At which biaxial strain in the (100) plane does the volume per atom of TaBe12 (I4/mmm) come to 8.872 Å³, within 0.030 Å³? The question is addressed by calculations with CHGNet 0.3.0, carried out in the chgnet package. Runs can be carried out at 0, +1.5, +3 and +4.5 %, and at no other settings.

The first run, at 0 %, gives 8.649 Å³. Given that stretching a crystal usually gives it more volume, and that the present value is too low, the setting +1.5 % follows. Its result is 8.809 Å³. Further along in the same direction, at +3 %, the calculation gives 8.979 Å³, as the previous step was too short. The target 8.872 Å³ falls between the results for +1.5 % and +3 %, which are adjacent settings. Both miss the tolerance. Closest: +1.5 %, at 8.809 Å³. A straight line between the two results crosses the target near +2.1 %.

The runs described above are listed below in the order in which they were carried out.

| strain (%) | volume per atom (Å³) |
|---|---|
| 0 | 8.649 |
| 1.5 | 8.809 |
| 3 | 8.979 |